# Sulfur-doped crystals screened for a target substitution energy

This entry records the search for a crystal, among 13 sulfur-doped crystals, with a substitution energy of -1.3 eV, within 0.2 eV. The substitution energy is calculated with SevenNet-0 in SevenNet, one candidate at a time.

Previous calculations give the following values of the change in volume per atom for the candidates.

```
candidate  crystal structure                                                              defect  change in volume (%)
AlB2N3                  Imm2                                           S-doped, cell of 30 atoms                  3.81
MgSnN2                   R3m                                           S-doped, cell of 28 atoms                  3.19
Zr2Hf2CN3                R3m                                           S-doped, cell of 32 atoms                  2.50
Ge3Sn3N8                  R3                                           S-doped, cell of 28 atoms                  3.80
Si3Ge3N8                  R3                                           S-doped, cell of 28 atoms                  3.88
Al5BP2N4                P3m1                                           S-doped, cell of 48 atoms                 -0.29
SrTiO3                I4/mcm                                           S-doped, cell of 40 atoms                  3.25
Al2PN                   C222  S-doped, +0.8% biaxial strain in the (110) plane, cell of 32 atoms                 -0.25
Y3SnC                  Pm-3m                                           S-doped, cell of 35 atoms                  2.62
HfC                   I4/mmm  S-doped, +0.5% biaxial strain in the (001) plane, cell of 32 atoms                  0.92
LiHF2                   R-3m                                           S-doped, cell of 32 atoms                  6.00
GaAgO2                  R-3m                                           S-doped, cell of 28 atoms                  3.82
LaCuO3                  R-3c                                           S-doped, cell of 40 atoms                  2.43
```

Earlier results for sulfur-doped crystals show that those with a larger change in volume per atom mostly have a higher substitution energy. This trend guides the choice of the next candidate.

1. S-doped HfC is taken as the starting candidate, and its substitution energy is found to be -1.0 eV.
2. That is too high, so the next candidate has a smaller change in volume per atom: S-doped Al2PN, at -0.25 %. It gives -1.2 eV.

The deviation from the target is within the tolerance, which identifies this crystal as the one sought.